The question addressed was at what biaxial strain in the (0001) plane the minimum direct gap of MoSeS (P-6m2) would be 0.68 eV, with a tolerance of 0.01 eV. It was answered by a series of PBE+D3(BJ) calculations in GPAW 26.7.0. The calculations were restricted to -0.8, 0, +0.8 and +1.6 %, and no other settings were available.

A first calculation was carried out at 0 % and gave 0.86 eV.

Being too high, the result called for a second run, since one run alone did not indicate the direction. At +1.6 %, the value was 0.68 eV. The target was reached at +1.6 %, with a value of 0.68 eV. The search had taken two runs.